The search determines the biaxial strain in the (001) plane at which the minimum direct gap of SnO2 (rutile) reaches 0.93 eV to within 0.01 eV, using LDA calculations in CP2K 2026.2. Values exist only at 0, +0.75, +1.5 and +2.25 %, with no intermediate settings.

Initially, at +0.75 %, the value is 1.00 eV. The value is too high, and one run does not show which way to go, so +1.5 % is tried next: 0.93 eV. This is within the tolerance of the target, and the search ends.